The question is at which pressure the lattice parameter a of LiGa2Pd (Heusler) reaches 5.9394 Å, within 0.0100 Å. Calculations with r2SCAN in GPAW answer it. Calculations are available only at 0, 5, 10 and 15 GPa, so the answer must be chosen from these settings.

Starting at 0 GPa gives 6.1082 Å. It is known that pressure usually shortens the lattice parameters. The present value is too high, so the search moves to 5 GPa and obtains 6.0176 Å. A linear estimate places the target at about 9.3 GPa. At 10 GPa, the nearest available setting, the result is 5.9437 Å. This meets the target: at 10 GPa, the value is 5.9437 Å, found after three runs.